This section looks for a crystal among 11 crystals that contain oxygen whose volume per atom is 13.5 Å³, give or take 0.4 Å³. Candidates are calculated one by one with PBEsol in the unnamed plane-wave code.

Below we list the mean atomic mass, which is already available for all candidates.

| candidate | structure | mean atomic mass (u) |
|---|---|---|
| SiPb2O4 | I4/mmm | 72.4 |
| ZrHf2SiO8 | Amm2 | 50.4 |
| Mg2ZnHg3O6 | C2/m | 67.6 |
| HfIn2PbO4 | P-3m1 | 84.9 |
| Y2Mn2O7 | Fd-3m | 36.3 |
| BaCaTi2O6 | P4/mmm | 36.9 |
| SrAg2O2 | I4_1/amd | 67.1 |
| Nb2Cu3O8 | P-1 | 38.8 |
| Ba2CuO2F | R-3m | 64.9 |
| Bi2O3 | P-3m1 | 93.2 |
| Ca2In2O5 | C2/c | 43.3 |

The choice is guided by earlier results for crystals that contain oxygen: those whose mean atomic mass is higher mostly have a volume per atom that is larger.

First up is Nb2Cu3O8, which gives 11.4 Å³. The value falls short, so we move to Ca2In2O5, with a higher mean atomic mass of 43.3 u, and obtain 13.6 Å³. That makes it the crystal the search was after, and it ends after two runs.